## The strain along [010] under uniaxial stress at which Ti3MoCN (Imm2) reaches the target transverse strain

The aim is to find the strain along [010] under uniaxial stress at which Ti3MoCN (Imm2) has a transverse strain of −0.3 %, to within 0.1 %. Each run uses PBEsol in Quantum ESPRESSO. Calculations are available only at -3, -1.5, +1.5 and +3 %.

A first calculation at +3 % yields −0.6 %. It is established that a crystal that is stretched in one direction usually shrinks across it. With the value so far too low, the search continues at −1.5 %. The result is 0.3 %.

A straight line through the last two runs reaches the target at about +1.5 %. The nearest available setting is +1.5 %, which gives −0.3 %. The search ends here, after three runs. The result is within the tolerance.